The mean nearest-neighbour distance of crystals of space group Pmmm and the search for a wanted value

This section searches 12 crystals of space group Pmmm for one with a mean nearest-neighbour distance of 2.58 Å, to within 0.01 Å. Candidates are calculated one at a time with PBE in CP2K 2026.2.

The following table gives the mean atomic mass of each candidate, which is known beforehand.

| candidate | mean atomic mass (u) |
|---|---|
| Al4NiCu2Pt | 61.10 |
| Ti2TaNbSi4 | 60.24 |
| InCuAgPt | 120.33 |
| CdSiH3F3 | 25.06 |
| TiAlCoMo | 57.43 |
| MnFeNiPt | 91.14 |
| Zr2TaNbSi4 | 71.08 |
| CsPbICl2 | 107.58 |
| ZrTaSi2 | 82.09 |
| TiTaAl2 | 70.70 |
| HfNbSi2 | 81.89 |
| Hf2TaNbSi4 | 92.90 |

For crystals of space group Pmmm, it is known from earlier results that the mean atomic mass and the mean nearest-neighbour distance mostly rise together: those with a higher mean atomic mass tend to have a larger mean nearest-neighbour distance. This served as a guide in choosing.

Starting with HfNbSi2, the calculated mean nearest-neighbour distance is 2.66 Å.

This is too high, so a crystal with a lower mean atomic mass is tried next: Zr2TaNbSi4, whose mean atomic mass is 71.08 u. It gives 2.67 Å.

The calculation for Zr2TaNbSi4 departs from the expected trend and moves away from the target. This indicates that other factors besides the mean atomic mass play a part. The search continues with the remaining candidates. With the result too high, Al4NiCu2Pt is chosen next for its lower mean atomic mass of 61.10 u. It gives 2.57 Å.

The result agrees with the target of 2.58 Å within the tolerance, and the search among the crystals ends here.